Sought is the crystal among 9 crystals that contain copper with a maximum zone-centre phonon frequency without LO shift of 360.08 cm⁻¹, within 2.00 cm⁻¹. The maximum zone-centre phonon frequency without LO shift is calculated one candidate at a time with MEAM in LAMMPS. The table below lists the mean nearest-neighbour distance of every candidate, as obtained in earlier calculations.

| candidate | mean nearest-neighbour distance (Å) |
|---|---|
| Cu3Pt2 (R-3m) | 2.5973 |
| CoCu4 (C2/m) | 2.5377 |
| CoCu3 (Cmmm) | 2.5339 |
| CoCu2 (I4/mmm) | 2.5446 |
| Co5Cu (P-3m1) | 2.4970 |
| Cu5Pt (C2/m) | 2.5642 |
| CoCu (Amm2) | 2.5116 |
| CoCu (NiAs type) | 2.5164 |
| Co2Cu (I4/mcm) | 2.3698 |

Among crystals that contain copper, a larger mean nearest-neighbour distance has mostly been found together with a lower maximum zone-centre phonon frequency without LO shift in earlier calculations, and the search is guided accordingly.

A maximum zone-centre phonon frequency without LO shift of 266.08 cm⁻¹ is obtained for Co5Cu, the first candidate. This is too low, so a crystal with a smaller mean nearest-neighbour distance is taken next: Co2Cu, with 2.3698 Å. It gives 360.96 cm⁻¹. With two runs made in total, this crystal is identified as the one sought.